Calculations with r2SCAN+D3(BJ) in VASP were used to determine at which strain along [001] under uniaxial stress the volume per atom of SiSe2 (Ibam) comes to 27.061 Å³, within 0.040 Å³. Runs are available at -3.6, -2.4, -1.2 and 0 % and at no other settings, which means the setting in question can only be one of these.

At 0 %, the first value obtained is 27.884 Å³. It is known that stretching a crystal usually gives it more volume. With the current value too high, this pointed the search toward −1.2 %, and the run there gave 27.626 Å³. Drawing a straight line through the two most recent points puts the target at roughly −3.8 %, and the run at −3.6 %, the nearest available setting, yields 27.077 Å³. That is close enough to 27.061 Å³ to fall within the tolerance, and no further runs were needed.